Matching a target effective hole mass within sheets that contain hafnium

Among 8 sheets that contain hafnium, I want one whose effective hole mass is 0.203 mₑ, within 0.009 mₑ. I run optB88-vdW in CP2K 2026.2, one candidate after another.

From previous calculations, the candidates have the following minimum direct gaps:

| candidate | form | minimum direct gap (eV) |
|---|---|---|
| Hf3Se5S | 2 layers | 1.4 |
| HfO2 | single layer | 5.3 |
| HfPtSe2S2 | single layer | 1.0 |
| HfSe2 | single layer | 1.5 |
| HfNCl | 2 layers | 2.3 |
| HfSeS | 2 layers | 0.8 |
| Hf2SnS6 | single layer | 1.6 |
| ZrHfS4 | 2 layers | 1.1 |

My choice follows earlier results for sheets that contain hafnium, in which the effective hole mass is mostly larger where the minimum direct gap is larger.

ZrHfS4 comes first. It gives 0.264 mₑ.

Too high. Moving to a smaller minimum direct gap, the next choice is HfPtSe2S2 (1.0 eV), which yields 0.331 mₑ.

Against expectation, HfPtSe2S2 ends up further from the target. Other things besides the minimum direct gap matter. I carry on. Since the value is above the target, the search moves to a crystal with a smaller minimum direct gap, namely HfSeS (0.8 eV), which gives 0.196 mₑ.

That is the crystal sought. I needed three runs to find it.